On the biaxial strain in the (0001) plane required for a given maximum zone-centre phonon frequency without LO shift of Sn3N4 (P6_3/m)

This section seeks the biaxial strain in the (0001) plane that brings the maximum zone-centre phonon frequency without LO shift of Sn3N4 (P6_3/m) to 740 cm⁻¹ within 2 cm⁻¹, using a series of PET-MAD-S 1.6 calculations in UPET 0.3.1. The set of settings at which calculations were possible is limited to 0, +1, +2 and +3 %.

Calculated at 0 %, the value is 754 cm⁻¹. A value that is too high at an extreme setting leaves only one direction open. Accordingly, +1 % was examined next, and it gave 739 cm⁻¹. The target is thus reached within the tolerance, and the search ends here. Interpolating between the calculated points, a value of exactly 740 cm⁻¹ would correspond to roughly +0.93 %.